For Ge2SiN4 (Cc), an in-plane stress of -11.9 GPa is wanted, with a tolerance of 1.0 GPa. The biaxial strain in the (001) plane is changed from run to run, and the in-plane stress is calculated each time with PET-OMAD-S+D3(BJ) in UPET. Runs are restricted to a fixed set of settings, namely -2.4, -1.2, +1.2 and +2.4 %.

At -1.2 %, the first run gives -5.6 GPa. The result obtained so far is too high. This can be corrected by using the fact that more stretching needs more tensile stress. On that basis -2.4 % is chosen, giving -11.4 GPa. This is within the tolerance, so the search is complete.